The question here is which of 14 crystals of space group I-42d has a maximum zone-centre phonon frequency without LO shift of 709 cm⁻¹ to within 20 cm⁻¹. We calculate the maximum zone-centre phonon frequency without LO shift candidate by candidate with PET-OMAD-S, using UPET.

Earlier calculations give the mean nearest-neighbour distance for every candidate, as summarised in the following table.

\begin{tabular}{lr}
\hline
candidate & mean nearest-neighbour distance (Å) \\
\hline
GaAlAs2 & 2.4564 \\
AlCuSe2 & 2.3962 \\
AgGaS2 & 2.3421 \\
RbInS2 & 2.6654 \\
CuAsN2 & 1.8994 \\
CuBS2 & 2.0139 \\
CuSiP2 & 2.2420 \\
Cd2TeSe & 2.6847 \\
SiSe2 & 2.2919 \\
AlAuS2 & 2.3228 \\
In2AsP & 2.5713 \\
AgInTe2 & 2.7675 \\
LiAlS2 & 2.2992 \\
GaAgO2 & 1.9752 \\
\hline
\end{tabular}

Among crystals of space group I-42d, a larger mean nearest-neighbour distance has mostly gone together with a lower maximum zone-centre phonon frequency without LO shift in earlier results. This trend guides which candidate we try next.

For AlAuS2, the first candidate, we obtain 434 cm⁻¹. The value lies below the target, so we move to CuAsN2, whose smaller mean nearest-neighbour distance of 1.8994 Å should help. It gives 694 cm⁻¹. That result lies within the tolerance, which makes this crystal the one sought. The search took two runs in total.